Calculations with revPBE in PySCF 2.15.1 were used to find the pressure at which Pd (fcc) has a density of states near the Fermi level of 2.06 states/eV per atom, within 0.01 states/eV per atom. All structures used here had first been relaxed with PBEsol. The answer has to be looked for among 0, 2.5, 5 and 7.5 GPa, since runs are possible at these settings only.

First, a run at 0 GPa was made, giving 2.11 states/eV per atom.

Since the first run already used an extreme setting and its value came out too high, the search could only continue in one direction. The next run was made at 5 GPa, which gave 2.06 states/eV per atom. The tolerance is met by this value, so the search was concluded.